At which biaxial strain in the (001) plane would the in-plane stress of BaSe (rock salt) come to 0.56 GPa, within 0.10 GPa? This was determined by r2SCAN+D4 calculations in VASP. The workflow allowed runs at -1, -0.5, +0.5 and +1 % and at no other settings.

At +1 %, the first run gave 0.94 GPa. The run left the value too high. As more stretching needs more tensile stress, the setting was moved to -0.5 %, and the result was -0.53 GPa. From the last two runs, a linear estimate placed the target near +0.61 %. The nearest available setting, +0.5 %, gave 0.49 GPa. This was within the tolerance of the target, and the search ended after three runs.